The search covers 10 crystals that contain aluminium, looking for a mean nearest-neighbour distance of 2.5640 Å within 0.0300 Å, and each candidate is calculated individually with r2SCAN in VASP.

The mean atomic mass, known beforehand for all candidates, is given in the table below.

```
candidate    structure  mean atomic mass (u)
AlGa7Sb4As4       P3m1                  81.4
Al3Ga5P4N4          P1                  38.1
Al2GaIn2N5       I-4m2                  42.3
TiNbAl5Mo       P4/mmm                  46.5
AlGa2Co3        I4/mmm                  57.2
Al2Cu           P4/mmm                  39.2
Al2InSb2As          Cm                  81.2
La2AlFeO6       P4/mmm                  45.7
Al4Sb3P            R3m                  63.0
AlIn2Sb3          C222                 103.7
```

In earlier results for crystals that contain aluminium, those with a higher mean atomic mass have mostly had a larger mean nearest-neighbour distance as well, and this guides the choice here.

The first candidate is AlIn2Sb3, and its mean nearest-neighbour distance comes out at 2.7391 Å. That is too high, so the next candidate should have a mean atomic mass that is lower: Al2InSb2As, with 81.2 u. It gives 2.5745 Å. This crystal fits the requirement, so no further candidates need to be checked.